## Finding the biaxial strain in the (0001) plane that gives Ti2Mo2C3 (R3m) a chosen volume per atom

Task: find the biaxial strain in the (0001) plane that brings the volume per atom of Ti2Mo2C3 (R3m) to 11.276 Å³. The result may deviate by 0.020 Å³. We compute with PET-OMat-S in UPET. The available settings are -1, 0, +1 and +2 %. No others can be used.

We start at 0 %. The result is 11.429 Å³.

The value so far is too high. We know that stretching a crystal usually gives it more volume. The next setting is therefore −1 %. It gives 11.286 Å³. That lies within the tolerance. The search took two runs.